Finding the thickness of a film with (11-20) faces at which TiSiC2 (P3m1) attains a chosen electron affinity

At what thickness of a film with (11-20) faces does TiSiC2 (P3m1) reach an electron affinity of 3.47 eV, within 0.03 eV? I addressed this with a series of PBEsol calculations in Quantum ESPRESSO. Calculations can be carried out only at the following settings: 4.9, 6.5, 8.1 and 9.7 Å.

My first run used 4.9 Å and gave a value of 3.87 eV. Starting from an extreme setting gave a value that was too high. With every remaining setting on one side, 6.5 Å was tried next, and the result was 3.48 eV. This lies within the tolerance around the target of 3.47 eV, so I ended the search after two runs.